In search of the right biaxial strain in the (0001) plane: the minimum direct gap of MoSeS (P-3m1)

The aim here is to find the biaxial strain in the (0001) plane at which MoSeS (P-3m1) attains a minimum direct gap of 1.58 eV, to within 0.02 eV. The answer comes from calculations with LDA, run in FLEUR. Relaxation of the crystal structures preceded these calculations and was carried out with PBE+D3(BJ). Calculations are available only at the following settings: 0, +1.2, +2.4 and +3.6 %.

At +1.2 %, the starting point, the calculation returns 1.46 eV. Too low, then, though one run cannot tell which way to adjust. A second run at +3.6 % produces 1.25 eV. A straight line through the last two runs reaches the target at about −0.2 %. The nearest available setting is 0 %, which gives 1.58 eV. The value is acceptably close to 1.58 eV, and no further runs are required.

The following table summarises each of these runs in turn, from the first to the last.

| strain (%) | minimum direct gap (eV) |
|---|---|
| 1.2 | 1.46 |
| 3.6 | 1.25 |
| 0 | 1.58 |